Finding the share of As replaced by Sb at which Al4GaAs3P2 (Imm2) reaches a given lattice parameter a

The question is at which share of As replaced by Sb the lattice parameter a of Al4GaAs3P2 (Imm2) reaches 3.98 Å, within 0.01 Å. I answered it with MACE-MPA-0 calculations in MACE 0.3.16. Settings other than 0, 16.7, 66.7, 83.3 and 100 % cannot be run.

The first setting is 16.7 %. The result is 4.00 Å. The value is too high. With only one run the direction is unknown, so I tried 0 %, which gives 3.98 Å. This lies within the tolerance of the target, which ends the search.